Here the transverse strain of TiNbV2O8 (P2/m) should come out at 0.5 %, within 0.1 %. The unknown is the strain along [010] under uniaxial stress. We search for it with r2SCAN runs in VASP 6.6.1. We can only run the calculations at -2, -1, +1 and +2 %.

At -2 %, the starting point, the value is 0.9 %. So far the value is too high. Since a crystal that is stretched in one direction usually shrinks across it, the search moves to -1 %. The result is 0.5 %. This meets the target of 0.5 %. We stop here.